We screen 13 crystals that contain indium for a band gap of 0.322 eV, allowing 0.040 eV, with sequential PBEsol calculations in Quantum ESPRESSO 7.5. A preceding relaxation with PBE provides the crystal structures used here.

We list the known mean atomic mass of the candidates below.

```json
[
  {"candidate": "In5Cu2", "structure": "I4/mmm", "mean atomic mass (u)": 100},
  {"candidate": "Ga2InN3", "structure": "P3m1", "mean atomic mass (u)": 49},
  {"candidate": "InAg2Sb", "structure": "Pmma", "mean atomic mass (u)": 113},
  {"candidate": "Al3Ga3In2N8", "structure": "Pm", "mean atomic mass (u)": 39},
  {"candidate": "Al3InO6", "structure": "Cm", "mean atomic mass (u)": 29},
  {"candidate": "YIn2N3", "structure": "Immm", "mean atomic mass (u)": 60},
  {"candidate": "NaInO", "structure": "P4/mmm", "mean atomic mass (u)": 51},
  {"candidate": "In3SbAsP", "structure": "P3m1", "mean atomic mass (u)": 95},
  {"candidate": "InW", "structure": "CsCl type", "mean atomic mass (u)": 149},
  {"candidate": "In3W", "structure": "Fm-3m", "mean atomic mass (u)": 132},
  {"candidate": "YSc6InN8", "structure": "Pmm2", "mean atomic mass (u)": 37},
  {"candidate": "AlIn2As2P", "structure": "I-4m2", "mean atomic mass (u)": 73},
  {"candidate": "Al2GaInSb4", "structure": "P-4m2", "mean atomic mass (u)": 91}
]
```

The choice of candidates follows a trend seen in earlier results for crystals that contain indium. In these, a higher mean atomic mass usually comes with a smaller band gap.

For Al3InO6, the first candidate, the calculation gives 2.967 eV.

Since the result is too high, the next candidate has a higher mean atomic mass. In3W (132 u) gives 0.000 eV.

A straight line through the last two results puts the target at a mean atomic mass of about 121 u. Of the remaining candidates, InAg2Sb comes closest (113 u) and gives 0.000 eV.

A lower mean atomic mass should raise the result, so we calculate In5Cu2, with 100 u, and find 0.000 eV.

To bring the value up, we move to Al2GaInSb4, which has a lower mean atomic mass (91 u). Its result is 0.215 eV.

The result lies below the target, which points to AlIn2As2P with its lower mean atomic mass of 73 u. It yields 0.345 eV.

This makes it the crystal sought, and the search stops here.